Searching crystals that contain cadmium for a wanted minimum direct gap

To find which of 10 crystals that contain cadmium has a minimum direct gap of 4.418 eV, within 0.070 eV, we run PBEsol calculations in CP2K on one candidate at a time. Here is the volume per atom of each candidate, as found in earlier calculations.

\begin{tabular}{lr}
\hline
candidate & volume per atom (Å³) \\
\hline
CdP2O6 (P-31m) & 9.82 \\
Zn2Cd2SeS3 (Cm) & 23.11 \\
CdS (wurtzite) & 25.08 \\
CdAs2O6 (P-31m) & 11.33 \\
Zn3CdSeS3 (R3m) & 21.59 \\
Cd5Se2S3 (R3m) & 26.52 \\
BaCd2P2 (P-3m1) & 25.03 \\
MgCdS2 (P-4m2) & 24.10 \\
ZnCdSeS (P3m1) & 23.82 \\
CdSb2O6 (P-31m) & 13.39 \\
\hline
\end{tabular}

Among crystals that contain cadmium, a larger volume per atom mostly goes with a smaller minimum direct gap, according to earlier results. This helps us choose.

We start with CdS. Its minimum direct gap comes out as 1.036 eV. Since the value is too low, the next candidate has a smaller volume per atom: CdP2O6 with 9.82 Å³, giving 4.452 eV. That is close enough to the target of 4.418 eV, so this crystal is the answer.